Our question is at what strain along [111] under uniaxial stress the transverse strain of Ge (diamond) reaches 0.261 %, allowing a tolerance of 0.020 %. To answer it, we run calculations with r2SCAN+rVV10 in VASP. Only -1.6, -0.8, +0.8 and +1.6 % are available as settings for the runs, and any answer must be chosen from among them.

To get started, we calculate at -0.8 % and obtain 0.121 %.

Since the result so far is too low and since a crystal that is stretched in one direction usually shrinks across it, the sensible next step is -1.6 %. Running it gives 0.260 %. That result is close enough to the target, 0.261 %, and the search ends after two runs.